This search looked among 13 crystals that contain selenium for one with a band gap of 1.5 eV, within 0.1 eV. Candidates were calculated one after another using GLLB-SC in GPAW. Before these calculations, all structures were relaxed with PBE. The mean atomic mass was available for all candidates before the search and is shown in the following table.

```
candidate,mean atomic mass (u)
ZrPbSeO2 (P4mm),82
Zn3Hg3TeSe3S2 (P31m),102
NbTl6AsSe8 (P-43m),127
MgPb2SeS2 (Imm2),97
Pb6SeS5 (C2/m),124
ZnCdSe2 (P-4m2),84
ZnBeSe2 (I-42d),58
BaTiH2Se2 (Pmm2),58
Pb3Se2S (Immm),135
Zn3Te2Se (P3m1),88
ZnBeSe2 (P3m1),58
Zn8SeS7 (Pm),52
MgZn2CdSe4 (P-42m),73
```

Earlier results for crystals that contain selenium showed that those with a higher mean atomic mass mostly had a smaller band gap. This guided the choice of candidates.

ZnBeSe2 (I-42d) was taken as the first candidate. Its band gap was 3.8 eV.

This was too high, so a crystal with a higher mean atomic mass came next: Pb6SeS5, with a mean atomic mass of 124 u. It gave 1.2 eV.

This was too low, so a crystal with a lower mean atomic mass came next: Zn3Hg3TeSe3S2, with a mean atomic mass of 102 u. It gave 0.6 eV.

Contrary to the rule of thumb, Zn3Hg3TeSe3S2 took the value further from the target. The mean atomic mass alone did not decide the outcome, and the search went on. To raise the value, a lower mean atomic mass was needed. ZrPbSeO2, with a mean atomic mass of 82 u, came next and gave 3.8 eV.

A linear estimate from the last two results placed the target near a mean atomic mass of 96 u. The closest remaining candidate was MgPb2SeS2, at 97 u, which gave 1.5 eV.

This crystal met the target of 1.5 eV and was therefore the one sought.